# Which of the crystals of space group P1 has the wanted density

The task: among 14 crystals of space group P1, find one with a density of 5.9 g/cm³, within 0.1 g/cm³. Each candidate is calculated in turn with PET-MAD-S 1.6 in UPET. For every candidate, the mean atomic mass is known in advance:

```
candidate       mean atomic mass (u)
AlBSbAs                         58.6
Be2SiSnSb3As                    75.6
Ga2InSb3As2P4                   74.4
MgZn3Hg2Se6                     91.3
Ga4In4As3P5                     69.9
Be2SiSnSb2As2                   69.8
Cd12TeSeS10                     78.2
Zn4Cd8Te4Se5S3                  90.1
Si2Ge3SnN8                      36.1
ZrTi3O8                         30.2
AlGaCu2SeS3                     49.9
GaAlAs2                         61.6
ZnCdHgTe3                      126.9
HgCdTe2                        142.1
```

Earlier results for crystals of space group P1 show a trend. Those with a higher mean atomic mass mostly have a higher density. This guides the choice.

The search begins with GaAlAs2. It gives 4.5 g/cm³.

This falls short. A higher mean atomic mass should help, so ZnCdHgTe3 is tried. Its mean atomic mass is 126.9 u, its result 6.4 g/cm³.

That is too high. So a crystal with a lower mean atomic mass comes next: Zn4Cd8Te4Se5S3, whose mean atomic mass is 90.1 u. It gives 5.4 g/cm³.

That is too low. So a crystal with a higher mean atomic mass comes next: MgZn3Hg2Se6, whose mean atomic mass is 91.3 u. It gives 6.0 g/cm³.

This is within the tolerance. It is the crystal we were looking for.